### Finding the biaxial strain in the (010) plane that gives AlAuSb4O12 (P2/m) a set density

We want to find the biaxial strain in the (010) plane at which the density of AlAuSb4O12 (P2/m) reaches 6.633 g/cm³, within 0.010 g/cm³. We answer this with calculations using PBE in the unnamed code. The runs are limited to -1.6, -0.8, 0, +0.8 and +1.6 %.

The first run is at +1.6 %. It gives 6.575 g/cm³.

The value so far is too low. We know that stretching a crystal usually lowers its density. So the next run used +0.8 %. It gave 6.633 g/cm³. This is within the tolerance of the target, so the search ends.